This section finds, by PBE calculations in CP2K 2026.2, the biaxial strain in the (001) plane at which the in-plane stress of NbWO5 (Amm2) comes within 1.0 GPa of 5.7 GPa. Calculations are available only at -2.4, -1.2, +1.2 and +2.4 %.

Run 1: -1.2 %, result -5.8 GPa. The result is too low. The next setting, +2.4 %, was taken on the side indicated by the fact that more stretching needs more tensile stress. It gave 10.4 GPa. The straight line through the previous two results meets the target at roughly +1.4 %, so the next run is at +1.2 %, the closest setting available. It gives 5.4 GPa. The target is reached at +1.2 % (5.4 GPa) in three runs.